## Locating the biaxial strain in the (0001) plane that yields a desired in-plane stress for AlBPN (P3m1)

Using CP2K with LDA, we search for the biaxial strain in the (0001) plane that brings the in-plane stress of AlBPN (P3m1) to 4.81 GPa within 0.90 GPa. Runs can be carried out only at -2, -1, +1 and +2 %, with no intermediate settings.

The search begins at -2 %, with a result of -9.76 GPa. -1 % is chosen next because the value is too low and more stretching needs more tensile stress. This run gives -4.68 GPa. A linear estimate from the last two points places the target near +0.9 %. We run the closest setting, +1 %, and obtain 4.31 GPa. The search is complete after three runs, since this value matches the target within the tolerance.